# Which of the crystals that contain hafnium has the wanted density

Using r2SCAN in VASP, we calculate the density of 12 crystals that contain hafnium one at a time until one lies within 0.200 g/cm³ of 13.033 g/cm³.

The mean atomic mass of every candidate is already known and is listed below.

| candidate | mean atomic mass (u) |
|---|---|
| HfSiGeSnO8 (Cmmm) | 43.83 |
| HfTi3C4 (C2/m) | 46.27 |
| SrCaHf2O6 (Amm2) | 58.07 |
| HfCdCu2O4 (I4mm) | 60.25 |
| HfAl2PbO6 (I-42m) | 53.56 |
| HfPd3 (P6_3/mmc) | 124.44 |
| ZrHf5N4 (Pm) | 103.97 |
| Hf2NbN3 (Cmmm) | 81.98 |
| HfZnSb (half-Heusler) | 121.88 |
| Hf3Ti3C4 (P3m1) | 72.71 |
| HfTiSi4 (F222) | 56.45 |
| Hf2NiPtGe2 (P-4m2) | 126.00 |

The search is guided by earlier results for crystals that contain hafnium: where the mean atomic mass is higher, the density is mostly higher too.

1. The search begins with HfCdCu2O4, which gives 8.150 g/cm³.
2. The value is too low. HfPd3, with a higher mean atomic mass of 124.44 u, comes next and gives 13.118 g/cm³.

With this result the target of 13.033 g/cm³ is met, and the search among the crystals is complete.